My goal was a strain normal to the plane of 0.65 % for Ba2Cd2BiAsF2 (P4mm), within 0.10 %, by adjusting the biaxial strain in the (001) plane. I did the calculations in the unnamed code at the PBE level. I can't choose the setting freely. The runs can be done at -1, -0.5, +0.5 and +1 % and at no other values.

I began with +0.5 %, which gave -0.58 %.

The value so far was too low. Since a crystal that is stretched in a plane usually gets thinner across it, I knew which side to go to, and the next run at -0.5 % gave 0.58 %. This meets the target of 0.65 % within the tolerance, and I ended the search after two runs.